**Finding a crystal with a given elastic constant C44 among crystals that contain indium**

A crystal with an elastic constant C44 of 17.3 GPa, within 2.0 GPa, was sought among 9 crystals that contain indium. The elastic constant C44 was calculated for one candidate after another with PET-OMAD-S in UPET.

From earlier calculations, the following values of formation energy are available for the candidates:

| candidate | structure | formation energy (eV/atom) |
|---|---|---|
| AgInTe2 | I-42d | -0.2100 |
| Sc4In3N7 | R-3m | -1.1014 |
| In3Te2S | P-3m1 | -0.3317 |
| Ga2InP3 | P3m1 | -0.3063 |
| GaIn2As3 | I-4m2 | -0.2193 |
| In7SbAs6 | I-4m2 | -0.1727 |
| AlGaInN3 | P3m1 | -0.6229 |
| Ga2In2Bi2SbAs | R3m | -0.0107 |
| InAlSb2 | P-4m2 | -0.0891 |

Among crystals that contain indium, earlier results indicate that the elastic constant C44 is mostly lower where the formation energy is higher. This served as a guide in the search.

First, AgInTe2 was calculated, with a result of 22.2 GPa. The result exceeded the target, and In7SbAs6, whose formation energy was -0.1727 eV/atom, was chosen for its higher formation energy. It gave 32.4 GPa. The result for In7SbAs6 moved away from the target, against the rule of thumb, so the formation energy is not all that counts. The search was continued. To bring the result down, Ga2In2Bi2SbAs was taken next, as its formation energy of -0.0107 eV/atom is higher. It gave 16.7 GPa. The target of 17.3 GPa is met within the tolerance, so this crystal is the one that was sought.